# A chosen band gap for GaSe (P6_3/mmc), reached by varying the strain along [1-100] under uniaxial stress

The target for GaSe (P6_3/mmc) is a band gap of 1.613 eV, within 0.020 eV. The setting to find is the strain along [1-100] under uniaxial stress, and GLLB-SC calculations in GPAW 26.7.0 are used for it. All structures had been relaxed with r2SCAN+D3(BJ) before these calculations. The choice is limited to -1.5, -0.75, 0, +0.75 and +1.5 %. Settings in between can't be run.

At −1.5 %, the result is 1.943 eV. Too high on the first run, at the edge of the range. Only one direction is left to search. With −0.75 %, the result is 1.873 eV. Drawing a straight line through the last two results gives roughly +2.04 %. The nearest setting we can use is +1.5 %, and it gives 1.609 eV. This meets the target, and we stop.